The task: find one of 8 crystals that contain silicon whose minimum direct gap is 3.9 eV, within 0.1 eV. We calculate candidates one by one with LDA in SIESTA. We take the structures as relaxed with PBE. The mean atomic mass of every candidate is already known. The table lists it.

```
candidate         mean atomic mass (u)
ZrSiO4 (P-42_1m)                  30.6
SiGeO4 (I4_1md)                   27.5
ZrSi2GeO8 (P2/m)                  29.0
SnSiO4 (I4_1md)                   35.1
SiGeSn2O8 (Pmmm)                  38.8
Si3N4 (I-43d)                     20.0
SiO2 (C222_1)                     20.0
SiGeO4 (P2_1/c)                   27.5
```

Earlier data on crystals that contain silicon show a trend. Those with a higher mean atomic mass mostly have a smaller minimum direct gap. We let this trend guide the search. Candidate one is SiGeO4 (P2_1/c). The calculation gives 2.4 eV. This is too low. So we pick a crystal with a lower mean atomic mass: Si3N4, with 20.0 u. It gives 4.0 eV. So this crystal is the one we want. The search ends.